Identifying a crystal among crystals that contain niobium with a required density

The aim is to find, among 11 crystals that contain niobium, a crystal whose density is 6.2 g/cm³ to within 0.2 g/cm³. Candidates are calculated one after another using r2SCAN in the unnamed plane-wave code. For all candidates, the mean atomic mass is available in advance, as follows.

| candidate | structure | mean atomic mass (u) |
|---|---|---|
| NbVBC | P3m1 | 42 |
| TaNb4N5 | I4/mmm | 62 |
| TiNbB2 | Amm2 | 41 |
| Li2TaNbO6 | P4/mmm | 38 |
| NbCrW2P2 | P4mm | 96 |
| TaNb2N3 | P-62m | 68 |
| NbMo2 | CdI2 type | 95 |
| YScNb2O8 | P2 | 37 |
| NbWSiGe | Pmm2 | 94 |
| Ta2NbN3 | P-62c | 83 |
| Nb4V2C3 | P-3m1 | 57 |

Earlier results for crystals that contain niobium show that those with a higher mean atomic mass mostly also have a higher density. This relation guides the choice of the next candidate.

The first candidate is NbCrW2P2, with a density of 10.9 g/cm³. The value lies above the target. Moving to a lower mean atomic mass, the next choice is Nb4V2C3 (mean atomic mass: 57 u), with the result 7.2 g/cm³. The straight line through the two most recent results reaches the target near a mean atomic mass of 46 u. NbVBC, with 42 u, is the closest candidate left. Its result is 6.6 g/cm³. Being too high, the last result points to a lower mean atomic mass. Li2TaNbO6, with 38 u, is calculated next and gives 5.2 g/cm³. From the last two results, a straight line indicates a mean atomic mass of roughly 41 u. TiNbB2, whose mean atomic mass of 41 u is nearest among those left, gives 6.1 g/cm³. Since the value is sufficiently close to the target of 6.2 g/cm³, this is the crystal that was being looked for. The search required five runs.